The search seeks, among 9 crystals of space group R3m that contain phosphorus, one with an elastic constant C12 of 39.5 GPa to within 0.5 GPa, calculating each candidate in turn with PBEsol in Quantum ESPRESSO. For each candidate, the mean nearest-neighbour distance from earlier calculations is as follows.

```
candidate  mean nearest-neighbour distance (Å)
GaInAsP                                  2.426
GaBP2                                    2.067
GaTlAsP                                  2.439
Cd2PI                                    2.590
Al7As6P                                  2.437
AlBP2                                    2.076
Al4AsP3                                  2.376
AlInP2                                   2.406
InBP2                                    2.117
```

The choice is guided by earlier results for crystals of space group R3m that contain phosphorus, in which the elastic constant C12 is mostly lower where the mean nearest-neighbour distance is larger. Cd2PI is taken first and gives 37.0 GPa. Too low, so the search turns to a smaller mean nearest-neighbour distance, choosing GaTlAsP (2.439 Å), which gives 39.5 GPa. This crystal meets the criterion, and the search concludes after two runs.